At which share of Pd replaced by Pt does ScPdSb (half-Heusler) attain a lattice parameter a of 6.3439 Å within 0.0006 Å? I address this question with r2SCAN in the unnamed plane-wave code. The settings available to me were 0, 25, 50, 75 and 100 %, and I have no results in between.

I begin at 0 %, where I find 6.3419 Å.

My first result, obtained at one limit of the settings, was below the target. With only one direction left to explore, I ran 50 % next and obtained 6.3478 Å.

A linear estimate from the last two points gives about 17 %. I therefore run at 25 %, the nearest available setting, and get 6.3451 Å.

No setting met the target. The target of 6.3439 Å lies between the results for 0 % and 25 %, which are neighbouring settings, but neither result is within the tolerance. The closest is 25 %, with 6.3451 Å. A linear interpolation between the two suggests the target would be reached at about 16 %.